Biaxial strain in the (0001) plane as a means of setting the in-plane stress of Al2O3 (R-3c)

The question taken up next concerns Al2O3 (R-3c): which biaxial strain in the (0001) plane gives it an in-plane stress of -6.19 GPa, to within 1.00 GPa? It is settled by calculations with PBE in VASP. Calculations are available at -2, -1, +1 and +2 % and at no other settings.

The first run, at +1 %, gives 5.30 GPa. With the current result too high, the next step follows from the fact that more stretching needs more tensile stress. That step is -2 %, and its value is -11.78 GPa. The linear estimate from the last two runs is about -1.0 %, and the nearest available setting, -1 %, yields -5.69 GPa. With -5.69 GPa at -1 %, the target of -6.19 GPa is reached within the tolerance. The search took three runs.